At which strain along [11-20] under uniaxial stress does the volume per atom of Ti6AlSiC4 (P-6m2) come to 11.88 Å³, within 0.01 Å³? Calculations with PET-OMAD-S in UPET 0.3.1 are used to answer this. Calculations are available only at the following settings: -3, -2, -1 and 0 %.

At 0 %, the first run yields 12.09 Å³. It is known that stretching a crystal usually gives it more volume. As the value was too high, the search moved to -1 %, and the result was 12.02 Å³.

Linear estimation from the last two runs places the target near -3.0 %. The closest available setting, -3 %, gives 11.88 Å³. The result agrees with the target of 11.88 Å³ within the tolerance, so no further runs were made.